We sought the biaxial strain in the (001) plane at which the maximum zone-centre phonon frequency without LO shift of SiGe3 (P2_1/m) reaches 465 cm⁻¹ within 4 cm⁻¹, using CHGNet 0.3.0 calculations in the chgnet package. Calculations are available only at the following settings: -2, -1, 0, +1 and +2 %.

An initial calculation at -1 % yields 458 cm⁻¹. As the result lies below the target and a single run does not indicate which way to proceed, we tried +1 %, which gives 364 cm⁻¹. The last step went in the wrong direction, so the next run was made on the other side, at -2 %. It gives 468 cm⁻¹. This agrees with the target of 465 cm⁻¹ within the tolerance, and the search ends after three runs.